Aim: a crystal among 10 crystals that contain hafnium with a density of 4.15 g/cm³, within 0.10 g/cm³. Method: MACE-MPA-0+D3(BJ) in MACE, one candidate at a time. Known beforehand is the mean atomic mass of each candidate, as listed here:

\begin{tabular}{lrr}
\hline
candidate & structure & mean atomic mass (u) \\
\hline
ZrHf3Se8 & P-3m1 & 104.87 \\
Sr3HfTi2O9 & P4/mmm & 45.41 \\
Zr2HfTiS8 & Amm2 & 55.44 \\
Ba2HfTiO6 & Amm2 & 59.70 \\
HfSn4S10 & C2/m & 64.93 \\
ZrHfTiSiSe8 & I-4 & 81.45 \\
HfSi2GeO8 & I-4m2 & 36.27 \\
Zr2HfSnO8 & C222 & 50.64 \\
HfMnIrGe & F-43m & 124.57 \\
Ba3Hf2SnO9 & P-3m1 & 68.78 \\
\hline
\end{tabular}

I guide the choice by a trend seen in earlier results for crystals that contain hafnium: those with a higher mean atomic mass mostly have a higher density. I start with HfSn4S10. Its density comes out as 4.87 g/cm³. The value is above the target. I move to Zr2HfTiS8, whose mean atomic mass is lower (55.44 u), and obtain 4.15 g/cm³. This crystal is the one I was looking for, so the search ends here.